Pressure as a means of adjusting the density of MgZnAl4O8 (F-43m)

We searched for the pressure at which the density of MgZnAl4O8 (F-43m) equals 3.970 g/cm³ to within 0.020 g/cm³. All runs used PBE as implemented in VASP. Calculations are available only at 0, 5, 10 and 20 GPa.

We started at 10 GPa and obtained 4.161 g/cm³. So far the result is too high. It is known that pressure raises the density. The search therefore moves to 0 GPa. There the value is 3.963 g/cm³. This lies within the tolerance of the target value. No further runs are needed. From interpolation between the runs, exactly 3.970 g/cm³ corresponds to about 0.35 GPa.